**Crystals that contain scandium: looking for a given formation energy**

This search goes through 10 crystals that contain scandium to find one with a formation energy of −1.063 eV/atom within 0.050 eV/atom. Candidates are calculated one by one using PBE in VASP 6.6.1.

The following table gives the known mean atomic mass for each candidate.

```
candidate      structure  mean atomic mass (u)
Sc2CrFeO6             R3                 29.37
Li3Sc2AlAs3I3       P31m                 61.93
Sc4GaN5             C2/m                 31.96
ScIn2N3               Cc                 52.77
Sc5In3N8            Pmm2                 42.58
ScAl6InN8           R-3m                 27.11
ScCuSO              Pmm2                 39.14
Sc2MnMo2Ge3         Ibam                 69.33
YSc4N5              Immm                 33.88
Sc2AlN3            P-3m1                 26.49
```

We can use a trend from earlier results here. For crystals that contain scandium, those with a higher mean atomic mass mostly also have a higher formation energy.

1. The search begins with Li3Sc2AlAs3I3. Its formation energy is −0.928 eV/atom.
2. That is too high, so we move to a crystal with a lower mean atomic mass: ScIn2N3, at 52.77 u. It gives −0.483 eV/atom.
3. The result for ScIn2N3 breaks the rule of thumb, a reminder that the mean atomic mass is not the only factor. The search continues. We are above the target. The next crystal, ScCuSO, has a lower mean atomic mass (39.14 u) and gives −1.665 eV/atom.
4. Drawing a straight line through the last two points, we expect the target near a mean atomic mass of 46.08 u. We pick Sc5In3N8 (42.58 u), the nearest remaining, and get −1.044 eV/atom.

This is the one we were looking for, found after four runs.